### Tuning the minimum direct gap of WMoS4 (P-6m2) by biaxial strain in the (0001) plane

Runs with PBE+D3(BJ) in the unnamed code determine at which biaxial strain in the (0001) plane the minimum direct gap of WMoS4 (P-6m2) comes to 1.54 eV, within 0.01 eV. The settings open to calculation are 0, +0.75, +1.5 and +2.25 %, and no others.

At +2.25 % the result is 1.30 eV. Run one, at the limit of the range, gave too low a value, which leaves the settings on one side. Of these, +0.75 % is next and yields 1.46 eV. By a straight line through the last two runs, the target lies near 0.00 %. At 0 %, the nearest available setting, the result is 1.54 eV. This meets the target within the tolerance. The search ends after three runs.